Calculations with PBEsol in VASP 6.6.1 serve to locate the share of Al replaced by Si at which Al5CoNi4 (Cmmm) reaches a density of 6.56 g/cm³, within 0.02 g/cm³. Only the settings 0, 40, 60, 80 and 100 % were available for the runs.

At 100 %, the first run yields 6.64 g/cm³. A value above the target came from the very first run, which used an extreme setting. Only the settings on the opposite side are left, and 60 % is tried next, giving 6.49 g/cm³. A straight line through the last two runs reaches the target at about 79 %. The nearest available setting is 80 %, which gives 6.55 g/cm³. This is within the tolerance, and the search ends after three runs.